## Dependence of the density of MnAu2 (I4/mmm) on biaxial strain in the (001) plane

This section determines the biaxial strain in the (001) plane at which the density of MnAu2 (I4/mmm) reaches 15.15 g/cm³, within 0.02 g/cm³. The question is answered by calculations with PBEsol in ABINIT. For this purpose, computations are limited to the values 0, +0.8, +1.6 and +2.4 %.

The first run, at 0 %, gives 15.46 g/cm³. It is known that stretching a crystal usually lowers its density. As the value at this stage is too high, the search proceeds to +1.6 %, which gives 15.27 g/cm³. A straight line through the last two runs reaches the target at about +2.61 %. The nearest available setting is +2.4 %, which gives 15.14 g/cm³. The value falls within the accepted tolerance, which brings the search to an end after three runs.